## The strain along [001] under uniaxial stress at which GaP (zinc blende) reaches the minimum direct gap I was after

Using PW91 in FLEUR, I looked for the strain along [001] under uniaxial stress at which the minimum direct gap of GaP (zinc blende) equals 1.62 eV to within 0.01 eV. I used crystal structures that had already been relaxed with PBEsol. Only the following settings could be computed: 0, +1.2, +2.4 and +3.6 %.

I started at 0 % and got 1.85 eV. At the edge of the available range, the first setting gives a value above the target. The search is thus restricted to one side. Setting +2.4 % is tried next and yields 1.70 eV. Drawing a straight line through the last two results, I expect the target near +3.7 %. I ran the closest available setting, +3.6 %, and got 1.62 eV. This is within the tolerance, so the search is over.